Ga7AsP6 (R3m): choosing the shear strain between [0001] and [1-100] to reach a target mean nearest-neighbour distance

We want to find the shear strain between [0001] and [1-100] at which Ga7AsP6 (R3m) has a mean nearest-neighbour distance of 2.350 Å, give or take 0.001 Å. The runs use PET-MAD-S 1.6 in UPET. The choice is limited to 0, +2.25, +4.5 and +6.75 %. Runs at other settings are not possible.

A first run at 0 % yields 2.364 Å. Because the first run already sat at the end of the range and came out too high, every remaining setting lies on one side of it. We therefore continued with +2.25 % and obtained 2.362 Å. Still short of the target, though the direction is right. A run at +4.5 % gives 2.356 Å. A linear estimate from the last two runs puts the target near +6.7 %. We run at +6.75 %, the closest setting available, and get 2.350 Å. This meets the target of 2.350 Å within the tolerance, so no further runs are needed.